### Selecting among crystals that contain tungsten by formation energy

Goal: a formation energy of -0.315 eV/atom, within 0.040 eV/atom, among 12 crystals that contain tungsten. Candidates are run singly with PBEsol in VASP 6.6.1. The candidates and their mean nearest-neighbour distances, from earlier calculations:

```
candidate  structure  mean nearest-neighbour distance (Å)
ZrW5N6          C2/m                                 2.09
CoNiW2Si2       R-3m                                 2.41
TaAl6W         P-6m2                                 2.77
ReW4            R-3m                                 2.71
Pt2WMo        P4/mmm                                 2.71
WMoSi2Ge2     P4/mmm                                 2.62
Ta2WMoP4        P3m1                                 2.47
KW3            Fm-3m                                 2.82
VIr4W3          Imm2                                 2.63
Ca2CuWO6       Fm-3m                                 2.08
Hf3W2C5        I-4m2                                 2.07
HfTa2W3C6         Pm                                 2.17
```

In earlier results for crystals that contain tungsten, the mean nearest-neighbour distance and the formation energy mostly rise together. A candidate with a larger mean nearest-neighbour distance is therefore expected to have a higher formation energy.

1. The search starts with KW3: formation energy is 1.757 eV/atom.
2. To bring the value down, HfTa2W3C6 (mean nearest-neighbour distance 2.17 Å, so smaller) is tried: -0.327 eV/atom.

That meets the target within the tolerance. This crystal is the one sought, and the search ends here.